Searching crystals of space group P4/mmm for a given density

To find a crystal with a density of 6.64 g/cm³, within 0.30 g/cm³, candidates from a set of 14 crystals of space group P4/mmm are calculated one by one. The calculations use PBEsol in Quantum ESPRESSO 7.5.

The following table shows the mean atomic mass of all candidates, known in advance.

| candidate | mean atomic mass (u) |
|---|---|
| Sr2TiPbO6 | 53 |
| SrCa2PN | 43 |
| MgAuPd6 | 107 |
| TiVC2 | 31 |
| ScAlBi2O6 | 59 |
| ScHF2 | 21 |
| Sr2TiZnO6 | 38 |
| HfRuSn2O6 | 61 |
| ZrHfGe2 | 104 |
| Al2GaF9 | 25 |
| RbLaSn2O6 | 56 |
| Na2ClF | 25 |
| NaInO | 51 |
| HfMoSi4 | 64 |

For crystals of space group P4/mmm, the mean atomic mass and the density have mostly risen together in earlier results. Those with a higher mean atomic mass tend to have a higher density, and this guides the choice. The search starts with TiVC2, whose density turns out to be 5.50 g/cm³. That is below the target. The next candidate therefore has a higher mean atomic mass: SrCa2PN, at 43 u, which gives 3.23 g/cm³. With SrCa2PN, the result went the wrong way. This shows that the mean atomic mass is not the only factor, and the search continues from here. To bring the result up, the search picks a crystal with a higher mean atomic mass: HfMoSi4 (64 u). It gives 7.41 g/cm³. To bring the result down, the search picks a crystal with a lower mean atomic mass: RbLaSn2O6 (56 u). It gives 6.82 g/cm³. This crystal meets the target of 6.64 g/cm³, which ends the search.